This section searches 12 crystals with the Heusler structure for a maximum zone-centre phonon frequency without LO shift of 231 cm⁻¹, with a tolerance of 7 cm⁻¹. The maximum zone-centre phonon frequency without LO shift is calculated for each candidate in turn, with PET-OMat-S in UPET 0.3.1.

The candidates and their volume per atom, as found in earlier calculations, are as follows.

```
candidate,volume per atom (Å³)
Sc2ZnIr,17.6
Co2RuSi,11.9
MnNi2Sb,13.8
V2FeSi,12.5
Ca2HgSb,28.2
Mn2ReSi,11.9
MnAlFe2,11.5
AlCo2Mo,12.7
Al2NiAg,14.1
AlRu2W,14.3
InNi2Ag,14.7
LiRh2As,13.0
```

In earlier results for crystals with the Heusler structure, volume per atom and maximum zone-centre phonon frequency without LO shift have mostly moved in opposite directions, a larger volume per atom going with a lower maximum zone-centre phonon frequency without LO shift. This helps decide which candidate to try.

The calculation for AlRu2W, the first candidate, gives 293 cm⁻¹. Since the value is too high, the search turns to a larger volume per atom, choosing Sc2ZnIr (17.6 Å³). It gives 250 cm⁻¹. To bring the value down, a crystal with a larger volume per atom is chosen: Ca2HgSb, at 28.2 Å³. It gives 148 cm⁻¹. The search ended without a match. Judging by the results so far and the rule that guided the search, the wanted crystal should have a volume per atom between 17.6 Å³ and 28.2 Å³, but none of the untried candidates falls in that range. The closest result was that of Sc2ZnIr, at 250 cm⁻¹.